Finding the share of Si replaced by Al that gives CuSiO3 (Pmma) the wanted maximum lasting d-shell moment

The task is to find the share of Si replaced by Al at which the maximum lasting d-shell moment of CuSiO3 (Pmma) reaches 0.854 μB, within 0.003 μB. We answer this with PBEsol+DMFT calculations in w2dynamics. We did not relax the structures with the same method. They had already been relaxed with r2SCAN+rVV10. DMFT describes the paramagnet at 600 K. Runs can only be done at the following settings: 0, 8.33, 12.5 and 25 %.

We start at 12.5 % and get 0.833 μB. We are below the target and do not yet know which way to go, so we also run at 25 %. That gives 0.626 μB. The result moved the wrong way, so we turn around and run at 8.33 %. This gives 0.849 μB.

We moved in the right direction but are not there yet. The next run, further on at 0 %, gives 0.856 μB. This value is close enough to the target, and we stop after four runs. For the record, interpolation between runs gives about 2.38 % for exactly 0.854 μB.